The question is this. At which biaxial strain in the (100) plane does the density of SnO2 (rutile) reach 6.76 g/cm³, within 0.01 g/cm³? We answer it with calculations using PBEsol in VASP. The available settings are limited to -1, 0, +1 and +2 %. Other settings cannot be computed.

Our first run is at 0 %. It yields 6.83 g/cm³. Here the result is too high. Since stretching a crystal usually lowers its density, we can tell where to look rather than guess. The next run uses +2 %, and it yields 6.74 g/cm³. Since the target falls between the values at 0 % and +2 %, we try +1 %, a setting in between. The result is 6.79 g/cm³. We have now tried +1 % and +2 %, which sit next to each other among the settings. Their results lie on either side of 6.76 g/cm³, but neither is close enough. The best we can report is +2 %, with 6.74 g/cm³. A straight line between the two points meets the target at roughly +1.6 %.